Selection of a crystal by ionisation energy from films with (100) faces

This search looked for a crystal among 11 films with (100) faces whose ionisation energy came to 7.737 eV within 0.100 eV, calculating each candidate in turn with HSE06@PBE in GPAW 26.7.0. Structural relaxation had been carried out earlier with a different method, r2SCAN.

Before the search, the band gap of each candidate was known from earlier calculations. The values were these.

\begin{tabular}{lrrr}
\hline
candidate & crystal structure & film & band gap (eV) \\
\hline
CsCSN(100) & Pnma & 8.2 Å & 5.0 \\
SiGe(100) & Ama2 & 9.8 Å, H-capped & 1.6 \\
MgHg2Te3(100) & I-4m2 & 9.2 Å & 1.7 \\
Al2O3(100) & C2/m & 5.8 Å & 6.2 \\
Pb4TeSeS2(100) & C2/m & 14.1 Å & 1.7 \\
Cs2PdI6(100) & I4/mmm & 13.8 Å & 1.5 \\
SiO2(100) & I4\_1/amd & 7.0 Å & 6.4 \\
AlGa4As4P(100) & Imm2 & 6.0 Å & 0.9 \\
Cd2TeSe(100) & Pmn2\_1 & 6.7 Å & 2.2 \\
YClO(100) & P4/nmm & 7.7 Å & 6.0 \\
ZnO(100) & P4\_2/mnm & 8.3 Å & 2.9 \\
\hline
\end{tabular}

Earlier results for films with (100) faces had shown that those with a larger band gap mostly had a higher ionisation energy. This guided the choice of candidates.

The first candidate was Cd2TeSe(100), with an ionisation energy of 5.931 eV.

This was too low, so a crystal with a larger band gap came next: CsCSN(100), with 5.0 eV. It gave 6.170 eV.

The result fell short of the target, and SiO2(100), whose band gap was 6.4 eV, was chosen for its larger band gap. It gave 8.514 eV.

From the last two results, a straight line gave a band gap of roughly 5.9 eV for the target. YClO(100), with 6.0 eV, was nearest among those left and gave 7.685 eV.

This was the crystal that had been looked for, and the search ended.